The question is at which shear strain between [010] and [100] the mean nearest-neighbour distance of FePdPt2 (Pmmm) reaches 2.729 Å, within 0.002 Å. I answered it with MACE-MPA-0 calculations in MACE. Any run would have to use one of 0, +0.75, +1.5 and +2.25 %.

At +1.5 %, the first result is 2.740 Å. This is too high. I needed a second point to see the direction. At +0.75 % I get 2.751 Å. A linear estimate through the last two runs points to about +2.25 %. +2.25 % is the nearest setting available, and it gives 2.730 Å. That result meets the target within the tolerance. No further runs are needed.